The question is which of 16 crystals that contain indium has a minimum direct gap of 3.670 eV, to within 0.100 eV. Candidates are calculated one after the other with r2SCAN in the unnamed plane-wave code.

The table below lists the candidates together with their mean atomic mass, which is already known.

| candidate | structure | mean atomic mass (u) |
|---|---|---|
| ScInW2O8 | P-3m1 | 54.6 |
| AlGaIn2P4 | Cm | 56.3 |
| Al3Ga2InSb6 | Pm | 88.8 |
| Al2GaInO6 | P-6m2 | 33.5 |
| In2O3 | Ia-3 | 55.5 |
| Al2Ga3InSb6 | P31m | 92.4 |
| Mg2InCuS4 | I-42m | 44.4 |
| AlIn2N3 | C2/m | 49.8 |
| Ga3In4AsP6 | Cm | 66.4 |
| Ga2In4As3P3 | Cm | 76.4 |
| Cs2RbInF6 | Fm-3m | 58.0 |
| In2SiF6 | Fm-3m | 41.3 |
| Al3In2AsP4 | R3m | 50.9 |
| AlGaInSb3 | Cm | 96.1 |
| AlIn3AsP3 | Cm | 67.4 |
| AlIn5As2P4 | Cm | 72.9 |

Earlier results for crystals that contain indium show that the mean atomic mass and the minimum direct gap mostly move in opposite directions. This trend guides the choice of candidates.

The calculation begins with Al2Ga3InSb6 and yields 0.285 eV.

This result is too low. A crystal with a lower mean atomic mass is taken next. This is ScInW2O8, with a mean atomic mass of 54.6 u, and it gives 3.645 eV.

With this result the sought crystal is found. The search is complete.